# Finding the share of Mg replaced by Zn that gives MgSiN2 (Pna2_1) the desired lattice parameter a

At which share of Mg replaced by Zn does the lattice parameter a of MgSiN2 (Pna2_1) come to 5.2693 Å, within 0.0020 Å? The question was answered with PET-OMAD-S calculations carried out in UPET. Runs are available at 0, 25, 50, 75 and 100 % and at no other settings, which means the setting in question can only be one of these.

A first calculation at 75 % yields 5.2454 Å. The result falls short of the target, and a second point is needed to tell which way to move. At 100 %, the value is 5.2352 Å. A straight line through the last two runs reaches the target at about 16 %, so the nearest available setting, 25 %, is taken next and gives 5.2681 Å. This lies within the tolerance, so the search ends here after three runs.